For ZnSe (zinc blende), the biaxial strain in the (001) plane is varied until the volume per atom comes within 0.02 Å³ of 22.72 Å³, with each setting calculated in UPET 0.3.1 at the PET-MAD-S 1.6 level. No setting other than 0, +0.8, +1.6 and +2.4 % can be used in a run.

The search is started at +0.8 %, where 22.90 Å³ is found.

So far the result is too high. It is known that stretching a crystal usually gives it more volume. The search is therefore moved to 0 %, and 22.73 Å³ is obtained. This is within the tolerance around the target of 22.72 Å³, and the search is ended after two runs.